The task was to find the pressure that brought the shortest interatomic distance of LaAlO3 (R-3c) to 1.770 Å, within 0.007 Å. Calculations were done with PBEsol in the unnamed code. The search was limited to the settings for which runs were possible, namely -2, -1, 0, 1.8, 4.2, 9, 18, 30, 45 and 60 GPa.

At 45 GPa, the first result was 1.790 Å. Because pressure usually brings the atoms closer together, and the value so far was too high, we moved to 60 GPa. It gave 1.769 Å. The value was within the tolerance, which ended the search.